# Finding a crystal with a given mean nearest-neighbour distance among crystals of space group C2

This search runs through 11 crystals of space group C2, one calculation at a time, until one has a mean nearest-neighbour distance of 2.5575 Å, within 0.0200 Å. All calculations use r2SCAN in VASP.

The mean atomic mass of every candidate is already known and is listed in the table below.

| candidate | mean atomic mass (u) |
|---|---|
| Ni4WMo3Se16 | 82.1 |
| ScGa2In3N6 | 51.1 |
| Al3GaCd2S8 | 45.1 |
| TaNb3As2P2 | 83.9 |
| Si8Ge2SnC | 41.7 |
| LaYTaNbO8 | 52.5 |
| Al2GaIn2Sb4As | 91.5 |
| In3Cu5O4 | 60.5 |
| AlGa2In2P5 | 55.1 |
| ZrHfN2 | 74.4 |
| Mg2Ge2SbAs3 | 67.5 |

The choice of candidates is guided by what earlier results show for crystals of space group C2: a higher mean atomic mass usually comes with a larger mean nearest-neighbour distance.

The calculation for Al3GaCd2S8, the first candidate, gives 2.2993 Å.

The last result lies below the target, which calls for a higher mean atomic mass. The candidate Mg2Ge2SbAs3, at 67.5 u, yields 2.5069 Å.

Joining the last two results with a straight line points to a mean atomic mass near 73.0 u. The closest remaining candidate is ZrHfN2, at 74.4 u, which yields 2.2444 Å.

The rule of thumb does not hold for ZrHfN2, whose result moved away from the target. Other things besides the mean atomic mass matter, so the search continues. Since the value falls short, the search moves to Al2GaIn2Sb4As, whose mean atomic mass of 91.5 u is higher. It gives 2.6552 Å.

A straight line through the last two results puts the target at a mean atomic mass of about 87.4 u. Of the candidates left, TaNb3As2P2 comes nearest (83.9 u), and it gives 2.5571 Å.

With this, the target of 2.5575 Å is met within the tolerance, and the search among the crystals is over.